Using PBE+D3 in CP2K 2026.2, we calculate the minimum direct gap of KClO4 (F-43m) at several values of the pressure until it reaches 4.98 eV, within 0.01 eV. Calculations are available only at 0, 1.5, 3 and 4.5 GPa, so the answer has to be chosen from among these settings.

Starting at 0 GPa, the result is 4.83 eV. We started at one end of the available settings, and the value there is too low. Only the settings on the opposite side can help, so the next run uses 1.5 GPa and yields 4.91 eV. A straight line through the last two runs reaches the target at about 2.8 GPa. The nearest available setting is 3 GPa, which gives 4.98 eV. The result agrees with 4.98 eV to within the tolerance, and no further runs are needed.